## A target density among crystals of three elements

We want to find, among 11 crystals of three elements, a crystal whose density is 13.496 g/cm³, allowing 0.300 g/cm³. The density is calculated for one candidate after another with r2SCAN in GPAW.

The mean atomic mass is already known for each candidate, as listed below.

<table>
<tr><th>candidate</th><th>structure</th><th>mean atomic mass (u)</th></tr>
<tr><td>Li2PdH2</td><td>I4/mmm</td><td>24.46</td></tr>
<tr><td>InAu3Pd</td><td>P3m1</td><td>162.43</td></tr>
<tr><td>Si6GeSn</td><td>Amm2</td><td>44.98</td></tr>
<tr><td>Ta2VC3</td><td>P-3m1</td><td>74.81</td></tr>
<tr><td>NaCrS2</td><td>R-3m</td><td>34.78</td></tr>
<tr><td>CsNaTe</td><td>P4/nmm</td><td>94.50</td></tr>
<tr><td>Cs4HgP2</td><td>R-3m</td><td>113.45</td></tr>
<tr><td>TiAlPt</td><td>P6_3/mmc</td><td>89.98</td></tr>
<tr><td>TiMoN</td><td>I-4m2</td><td>52.61</td></tr>
<tr><td>ZrTaSi4</td><td>P2</td><td>64.09</td></tr>
<tr><td>Hg2PCl</td><td>P3m1</td><td>116.90</td></tr>
</table>

In earlier results for crystals of three elements, the mean atomic mass and the density mostly rise together: a higher mean atomic mass tends to come with a higher density. This informs which candidate we take. The first candidate is TiAlPt, and its density comes out as 9.766 g/cm³. We are below the target, so we move to a higher mean atomic mass and take Cs4HgP2 (113.45 u). The result is 4.146 g/cm³. The result for Cs4HgP2 moved away from the target, against the rule of thumb, so the mean atomic mass is not all that counts. We continue with the search. Since the value is too low, we pick a candidate with a higher mean atomic mass. That is InAu3Pd, at 162.43 u, which yields 13.512 g/cm³. The search is complete after three runs, since this crystal meets the requirement.